Using PBE in VASP, I searched for the strain along [100] under uniaxial stress that brings the transverse strain of VWO4 (Cmmm) to 0.27 %, within 0.05 %. The settings are limited to -2.4, -1.2, +1.2 and +2.4 %, so any run has to use one of them.

The first run, at +1.2 %, gave −0.22 %. The current value is too low. A crystal that is stretched in one direction usually shrinks across it, so I chose −1.2 % as the next setting. It gave 0.30 %.

Since this lies within the tolerance, no further runs were needed. The search took two runs in total. By interpolating between the runs, I place the exact target of 0.27 % at about −1.06 %.